**Selecting from crystals that contain fluorine by target band gap**

Calculations with HSE06@PBE in GPAW 26.7.0 are run on one candidate at a time to find which of 11 crystals that contain fluorine has a band gap of 4.35 eV, within 0.20 eV. The geometries used were relaxed with PBE in advance.

Each candidate's mean atomic mass is known in advance:

```
candidate         structure  mean atomic mass (u)
BeF2                 P3_121                    16
NaHF2                  R-3m                    15
BaCdCl2F2              R-3m                    60
RbCaF3     cubic perovskite                    37
SrF2                   Pnma                    42
CsSnPbF5               Fmmm                    69
CsTlBrF2               Imm2                    91
CsKF2                P4/mmm                    53
BaZrO2F2                R3m                    50
InF3                   R-3c                    43
CaHgI2F2               R-3m                    89
```

In crystals that contain fluorine, as earlier results show, a smaller band gap mostly accompanies a higher mean atomic mass. The search uses this as a guide.

1. A first calculation, for RbCaF3, gives 8.53 eV.
2. Too high, so the search moves to a higher mean atomic mass and takes CaHgI2F2, with 89 u. The result is 3.70 eV.
3. Too low, so the search moves to a lower mean atomic mass and takes CsSnPbF5, with 69 u. The result is 4.34 eV.

Close enough to 4.35 eV, so this crystal is the one looked for.